What biaxial strain in the (0001) plane gives Zr3Hf2CN4 (R-3m) the wanted mean nearest-neighbour distance

Target for Zr3Hf2CN4 (R-3m): a mean nearest-neighbour distance of 2.281 Å, within 0.001 Å. I vary the biaxial strain in the (0001) plane and calculate each setting with r2SCAN in VASP. The settings available to me are -1, -0.5, 0, +0.5 and +1 %, and no others.

At 0 % the first run gives 2.285 Å.

The last result is too high, and stretching a crystal usually moves its atoms apart. I therefore chose −0.5 % as the next setting. Result: 2.281 Å. That is within the tolerance, so I stop here after two runs.